Tuning the mean nearest-neighbour distance of Si3Ge3N8 (Pm) by pressure

We search for the pressure that brings the mean nearest-neighbour distance of Si3Ge3N8 (Pm) to 1.7486 Å within 0.0007 Å, using PBEsol in the unnamed code. Runs are available at 0, 2, 4 and 6 GPa and at no other setting.

The search begins at 0 GPa, which gives 1.7622 Å. With the value too high, the study turns to the side that the physics favours, because pressure usually brings the atoms closer together. It runs 4 GPa and obtains 1.7528 Å. The last two runs define a straight line that hits the target at about 5.8 GPa. We calculate at the nearest available setting, 6 GPa, which gives 1.7483 Å. The value is close enough to the target, so the search concludes after three runs.

We collect all runs in the following table, in the order in which they are made.

| pressure (GPa) | mean nearest-neighbour distance (Å) |
|---|---|
| 0 | 1.7622 |
| 4 | 1.7528 |
| 6 | 1.7483 |